The aim was a volume per atom of 44.408 Å³ for Rb2Se (antifluorite), within 0.060 Å³, by adjusting the biaxial strain in the (001) plane. All runs were SevenNet-0 calculations in SevenNet 0.13.0. I should mention that I'm limited to -0.75, 0, +0.75 and +1.5 %, and runs at any other setting aren't possible.

The first run, at 0 %, gave 44.783 Å³.

So far the value had come out too high. As stretching a crystal usually gives it more volume, the sensible next step was −0.75 %, and that run gave 44.382 Å³.

That falls within the tolerance, so no further runs were needed.